Finding a suitable minimum optical phonon frequency among crystals of space group P2_1/m

The aim is to find, among 8 crystals of space group P2_1/m, a crystal with a minimum optical phonon frequency of 71 cm⁻¹, allowing 2 cm⁻¹. Calculations with PBE+D3(BJ) in the unnamed code are done for one candidate after another.

The mean nearest-neighbour distance of every candidate is already known from earlier calculations and is collected below.

| candidate | mean nearest-neighbour distance (Å) |
|---|---|
| TiS3 | 2.25 |
| ZnSn2O3 | 2.08 |
| ZnSnO2 | 2.05 |
| Nb2O5 | 1.84 |
| BiSbTe2Se | 2.90 |
| Ga3InSe4 | 2.49 |
| V2O5 | 1.70 |
| Ta2O5 | 1.86 |

For crystals of space group P2_1/m, earlier results indicate that the minimum optical phonon frequency is mostly lower where the mean nearest-neighbour distance is larger. This relation helps in choosing which candidate to try. For Ga3InSe4, the first candidate, the calculated minimum optical phonon frequency is 18 cm⁻¹. Being below the target, this result leads us to V2O5, which has a smaller mean nearest-neighbour distance of 1.70 Å. The calculation returns 87 cm⁻¹. A straight line through the last two results puts the target at a mean nearest-neighbour distance of about 1.88 Å. Among the remaining candidates, Ta2O5 comes nearest, at 1.86 Å, and it gives 72 cm⁻¹. This crystal is therefore the one being looked for, and the search stops.